**Adjustment of strain along [0001] under uniaxial stress to reach a target transverse strain in Nb3AlPtMo3 (R3)**

To establish the strain along [0001] under uniaxial stress that gives Nb3AlPtMo3 (R3) a transverse strain of −0.4 %, within 0.1 %, a series of PBE calculations is run in SIESTA. Calculations are available only at -2, -1, +1 and +2 %.

Starting at −2 %, the calculation gives 0.7 %.

A crystal that is stretched in one direction usually shrinks across it, as is known. As the value so far is too high, the search continues with −1 %, which produces 0.4 %.

A straight line through the last two runs reaches the target at about +1.7 %. The nearest available setting lies at +2 %, where the result is −0.7 %.

A linear estimate from the last two runs places the target at about +1.2 %. The run is made at +1 %, the nearest available setting, and gives −0.4 %.

The result meets the target of −0.4 % within the tolerance, so the search stops after four runs.